## Finding the strain along [010] under uniaxial stress that gives LiTaGeO5 (C2/c) a desired mean nearest-neighbour distance

The question here is at which strain along [010] under uniaxial stress the mean nearest-neighbour distance of LiTaGeO5 (C2/c) reaches 1.8376 Å, within 0.0008 Å. Calculations with PET-OMat-S in UPET are used to answer it. Calculations are available only at the following settings: -1.2, 0, +1.2 and +2.4 %.

A first calculation at 0 % yields 1.8451 Å. The value so far is too high. Since stretching a crystal usually moves its atoms apart, the next setting to try is -1.2 %, which gives 1.8380 Å. Since this agrees with 1.8376 Å within the tolerance, the search is complete after two runs.